Our aim is a change in volume per atom of −2.306 % for LaCeRu4 (F-43m), within 0.300 %, by choosing the pressure. We find the right setting through PBEsol calculations done with VASP. For this question, results are available only for 4, 8, 12 and 16 GPa.

A first run at 12 GPa gives a value of −5.853 %.

Since the result is too low and one run does not show which way to move, a second run follows at 4 GPa. It yields −2.164 %. That lies close enough to the target of −2.306 %, and the search is complete after two runs.